## The minimum direct gap of CaMg2As2 (P-3m1) as a function of biaxial strain in the (0001) plane

In this example, runs with HSE06@PBE in GPAW 26.7.0 are made at different settings of biaxial strain in the (0001) plane until the minimum direct gap of CaMg2As2 (P-3m1) lies within 0.02 eV of 2.15 eV. The structures were not relaxed with the method used here but were obtained earlier with PBEsol. The setting can take only the values -0.8, 0, +0.8 and +1.6 %, and each run uses one of these.

A first calculation at 0 % gives 2.41 eV. The value is too high. To learn which way it moves, a second run is made at -0.8 %, and the result is 2.52 eV.

From a linear estimate based on the last two runs, the target should be reached at roughly +1.89 %. The nearest available setting is +1.6 %, so the next run is made there. It gives 2.16 eV. This is within the tolerance, so the search ends.

The table below lists all runs described above, in the order in which they were made.

| strain (%) | minimum direct gap (eV) |
|---|---|
| 0 | 2.41 |
| -0.8 | 2.52 |
| 1.6 | 2.16 |